Identification among crystals that contain carbon of a crystal with a given density

This entry records the search for a crystal, among 8 crystals that contain carbon, with a density of 13.863 g/cm³, within 0.400 g/cm³. The density is calculated with WC in SIESTA, one candidate at a time.

For all candidates, the mean atomic mass is available in advance, as shown below.

| candidate | structure | mean atomic mass (u) |
|---|---|---|
| SiC7 | P-43m | 14.0 |
| GeSn2C | R3m | 80.5 |
| Ta5WC6 | Cmmm | 96.7 |
| Ta2W2C3N | Fmm2 | 97.5 |
| Ta5MoC6 | Cmmm | 89.4 |
| Ta5CrC6 | Cmmm | 85.7 |
| Mo2C | Pbcn | 68.0 |
| SiPb2C | R3m | 113.6 |

In earlier results for crystals that contain carbon, those with a higher mean atomic mass have, for the most part, a higher density. The selection of candidates takes this into account.

The initial calculation, for SiC7, returns 3.349 g/cm³. This lies below the target. With its higher mean atomic mass of 85.7 u, Ta5CrC6 is calculated next and gives 13.262 g/cm³. A linear estimate from the two most recent results places the target near a mean atomic mass of 90.0 u. The closest remaining candidate is Ta5MoC6 (89.4 u), which yields 13.630 g/cm³. With this result inside the tolerance, the crystal sought has been found after three runs.